We looked for the biaxial strain in the (001) plane that brings the minimum direct gap of K2Se (antifluorite) to 2.66 eV, with a tolerance of 0.01 eV, using r2SCAN+D4 in VASP. The runs were limited to -1.6, -0.8, 0, +0.8 and +1.6 %, so no other settings were available to us.

The run at −0.8 % comes out at 2.72 eV.

Since this is too high and we do not yet know which way the value changes, we also ran +0.8 %, which gives 2.66 eV.

That lies within the tolerance of the target, so no more runs are needed.